The task is to find the biaxial strain in the (0001) plane at which the band gap of AlBi3O6 (R3) reaches 2.228 eV, within 0.020 eV. PBE calculations in Quantum ESPRESSO 7.5 provide the answer. We can run calculations only at -3, -1.5, 0, +1.5 and +3 %.

At +3 %, the first run yields 2.125 eV. Because the first run sits at an end of the range and falls short, the search continues on the one remaining side. Setting +1.5 % follows and yields 2.229 eV. The run at +1.5 % returns 2.229 eV, which meets the target of 2.228 eV. We stop after two runs. Interpolating between the runs, exactly 2.228 eV would occur at about +1.51 %.